**Target band gap for BN (single layer): search over biaxial strain in its plane**

This search targets a band gap of 4.52 eV, within 0.01 eV, for BN (single layer), varying the biaxial strain in its plane. All runs use PBE in FLEUR. Runs can be performed at 0, +1, +2 and +3 %, and at no other setting.

The search starts at +1 %, with a result of 4.59 eV.

Being too high, and with the direction not yet known from one run, the result calls for a second run at +3 %. This gives 4.43 eV.

The linear estimate from the last two runs is about +1.9 %. The run is made at +2 %, the nearest available setting, and gives 4.51 eV.

The deviation from the target is within the tolerance. The search therefore ends.